The goal is a mean nearest-neighbour distance of 1.9979 Å for TaSi2SnC2 (P3m1), give or take 0.0020 Å. The question is what thickness of a film with (11-20) faces gets there. We use PET-OMat-S calculations in UPET to find out. Runs were possible at a fixed set of settings only. These were 4.7, 6.2, 7.8 and 9.3 Å.

At 6.2 Å, the calculation gives 2.0047 Å.

That is too high. One run does not show which way to go, so we try 4.7 Å. It gives 1.9978 Å.

That meets the target of 1.9979 Å, so the search is over.